## A target formation energy among crystals that contain scandium

Target: a formation energy of -3.2641 eV/atom, within 0.0900 eV/atom, among 12 crystals that contain scandium. Each candidate is calculated in turn using SevenNet-l3i5 in SevenNet 0.13.0. Earlier calculations supply the mean nearest-neighbour distance for the candidates, tabulated here.

| candidate | structure | mean nearest-neighbour distance (Å) |
|---|---|---|
| Sc2GaN3 | I4/mmm | 2.1462 |
| Sc2TiAlO6 | P4/mmm | 2.0109 |
| Sc3AlCd2O8 | R-3m | 2.0550 |
| Sr2ScNbO6 | P4/mmm | 2.1600 |
| CaSc2SnO6 | R-3 | 2.0988 |
| Sc2SnPbO6 | P4/mmm | 2.2159 |
| LuScTa2O8 | P2 | 1.9764 |
| Sc6GaN7 | Immm | 2.2235 |
| ScAlP2 | P4/mmm | 2.5885 |
| Sc6In2O | Fm-3m | 2.4358 |
| Sr2Sc2As2C | P-6m2 | 2.6682 |
| LaScAu2O4 | C2/m | 2.0964 |

For crystals that contain scandium, earlier data link a larger mean nearest-neighbour distance to a higher formation energy in most cases, and this steers the selection. The search starts with Sc2GaN3, which gives -1.3016 eV/atom. The last result is too high, so a crystal with a smaller mean nearest-neighbour distance comes next: LuScTa2O8, at 1.9764 Å. It gives -3.2367 eV/atom. The search ends with this crystal, which meets the target after two runs.